**Density of Li2AlGaTe4 (Pc) as a function of share of Te replaced by Se**

The aim is to set the share of Te replaced by Se so that Li2AlGaTe4 (Pc) reaches a density of 4.013 g/cm³, to within 0.020 g/cm³. Calculations with PET-OMat-S in UPET 0.3.1 are used for this. Only a fixed set of settings is allowed: 0, 37.5, 50, 75 and 100 %.

A first calculation at 37.5 % gives 4.071 g/cm³.

The result lies above the target, and one run gives no direction. So we also run at 75 %, which gives 3.875 g/cm³.

From the last two runs, a linear estimate gives roughly 49 %. The closest setting we can use is 50 %. There the value is 4.013 g/cm³.

The result falls within the tolerance. No further runs are needed.